**Pressure required for a target volume per atom in CuPt (R-3m)**

The question was at which pressure the volume per atom of CuPt (R-3m) reached 12.88 Å³, within 0.05 Å³. It was answered with PBEsol calculations in VASP. Runs were available for 0, 5, 10, 15 and 20 GPa, and only for these.

At 0 GPa, the starting point, the result was 13.41 Å³.

The result up to this point was too high, and pressure lowers the volume per atom. The search accordingly moved to 5 GPa, where the value was 13.13 Å³.

Taking a straight line through the previous two runs, the target lay at about 9.5 GPa. 10 GPa was the nearest setting available and gave 12.89 Å³.

The search ended here, since the result was within the tolerance.